Determination of the biaxial strain in the (11-20) plane at which GaN (wurtzite) attains a target maximum zone-centre phonon frequency without LO shift

The aim was to find the biaxial strain in the (11-20) plane for which the maximum zone-centre phonon frequency without LO shift of GaN (wurtzite) equals 715.5 cm⁻¹ to within 2.0 cm⁻¹. To this end, LDA calculations were run with SIESTA. Only the settings -3.6, -2.4, -1.2 and 0 % can be used for the runs.

The first run, at 0 %, gave 697.0 cm⁻¹. A value below the target was obtained in the first run, which used a setting at one end of the range. The search is therefore continued on the one remaining side, with -1.2 %. The result is 715.4 cm⁻¹. This lies within the tolerance, and the search is ended.